This problem asks for the share of Se replaced by S that brings the lattice parameter a of B2SeC (single layer) to 2.905 Å, within 0.005 Å. Each run is a PBEsol calculation in GPAW 26.7.0. Only the settings 0, 33.3, 66.7 and 100 % are available for the runs.

The initial calculation at 100 % yields 2.847 Å. The first run, at the extreme setting, gave a value that was too low, which leaves only one direction open. The run at 33.3 % comes next and yields 2.907 Å. This lies within the tolerance of the target value, and no further runs are needed. Interpolated between the runs, the value 2.905 Å itself lies at about 35.5 %.